**Search for the pressure that yields a target band gap in MgO (rock salt)**

The pressure required for the band gap of MgO (rock salt) to reach 5.90 eV, within a tolerance of 0.02 eV, is located by a series of r2SCAN runs in VASP 6.6.1. Runs could be performed at 0, 1.5, 3, 4.5 and 6 GPa only.

The search is started at 0 GPa, where 5.73 eV is obtained. The value from the first run at an extreme setting was found to be too low, which left settings on one side only. 3 GPa was taken next and gave 5.90 eV. The target of 5.90 eV is thus met within the tolerance, and no further runs were required.